Searching crystals that contain niobium for a wanted formation energy

The goal is to find, among 9 crystals that contain niobium, one with a formation energy of −2.1866 eV/atom to within 0.0800 eV/atom. We compute the formation energy candidate by candidate, using PBEsol in the unnamed plane-wave code. Here is the mean atomic mass of each candidate, which is already known:

| candidate | mean atomic mass (u) |
|---|---|
| NbPtMo2 (P4_2/mmc) | 120.0 |
| HfNbV2N4 (P-6m2) | 53.7 |
| KScNb2O6 (P4/mmm) | 36.6 |
| ZrNbSi8Ge2 (Amm2) | 46.2 |
| Ta2NbCN2 (P3m1) | 82.5 |
| TiNbSi2Ge2 (F222) | 57.0 |
| TiTa2NbN4 (I-4m2) | 69.8 |
| TaNbSi2 (P-6m2) | 82.5 |
| TaNbP2O10 (Pm) | 35.4 |

So for crystals that contain niobium, earlier results say the mean atomic mass and the formation energy mostly rise together. A higher mean atomic mass tends to mean a higher formation energy, and we pick on that basis. Starting with HfNbV2N4, we get a formation energy of −1.3088 eV/atom. The result exceeds the target, and the search turns to a lower mean atomic mass. The choice is TaNbP2O10, at 35.4 u, which yields −2.1454 eV/atom. That matches −2.1866 eV/atom, so the search ends here after two runs.